### Search over strain along [001] under uniaxial stress for a prescribed mean nearest-neighbour distance of Pd2SiGe (Pmc2_1)

This section describes a search for the strain along [001] under uniaxial stress at which the calculated mean nearest-neighbour distance of Pd2SiGe (Pmc2_1) equals 2.448 Å within 0.001 Å. All runs used PBEsol as implemented in VASP 6.6.1. Runs are available at -2, -1, 0, +1 and +2 % and at no other settings.

At 0 %, the calculated value is 2.452 Å. The value obtained so far is too high. Since stretching a crystal usually moves its atoms apart, the next run was made at −2 %, which gives 2.441 Å. A straight line through the last two runs reaches the target at about −0.7 %. The nearest available setting is −1 %, which gives 2.446 Å. Neither −1 % nor 0 %, which are neighbours among the available settings, gives a result within the tolerance, although the target of 2.448 Å lies between the two. The closer is −1 %, at 2.446 Å. A straight-line estimate between the two results places the target at approximately −0.7 %.

The table below lists all the calculations described above in the order in which they were carried out.

\begin{tabular}{lr}
\hline
strain (\%) & mean nearest-neighbour distance (Å) \\
\hline
0 & 2.452 \\
-2 & 2.441 \\
-1 & 2.446 \\
\hline
\end{tabular}